Among 8 crystals of two elements, we seek a density of 5.30 g/cm³, allowing a deviation of 0.10 g/cm³. Calculations with PBE+D4 in VASP 6.6.1 proceed one candidate at a time.

Each candidate comes with a known mean atomic mass, listed here.

| candidate | structure | mean atomic mass (u) |
|---|---|---|
| BiSb | NiAs type | 165.4 |
| BAs | zinc blende | 42.9 |
| CdTe | wurtzite | 120.0 |
| BiSe | rock salt | 144.0 |
| GaAs | wurtzite | 72.3 |
| SiO2 | P3_221 | 20.0 |
| CdO | P4_2/mnm | 64.2 |
| GaSe | R3m | 74.3 |

Among crystals of two elements, a higher mean atomic mass mostly goes with a higher density, as earlier results show. The search uses this relation to choose its candidates.

For BiSe, our first candidate, the calculation yields 8.54 g/cm³. The value lies above the target. We therefore choose CdO, with a lower mean atomic mass of 64.2 u, and obtain 6.13 g/cm³. Drawing a straight line through the two latest results, we expect the target at a mean atomic mass of roughly 36.7 u. BAs, with 42.9 u, lies nearest among the rest. It yields 5.26 g/cm³. The crystal therefore satisfies the condition, and the search stops here.